The question was at which thickness of a hydrogen-capped film with (001) faces the band gap of Si (diamond) reaches 0.78 eV, within 0.06 eV. We answered it with PBEsol calculations in Quantum ESPRESSO. Runs were only possible at 4.1, 8.2, 12.2 and 16.3 Å.

The first run, at 4.1 Å, gave 2.07 eV. After the first run at the end of the range gave too high a value, the only settings left were on one side of it. We ran 12.2 Å next. The result was 0.98 eV. The change was in the right direction and not large enough, so the next run went further, to 16.3 Å, giving 0.80 eV. This was within the tolerance, so the search ended after three runs.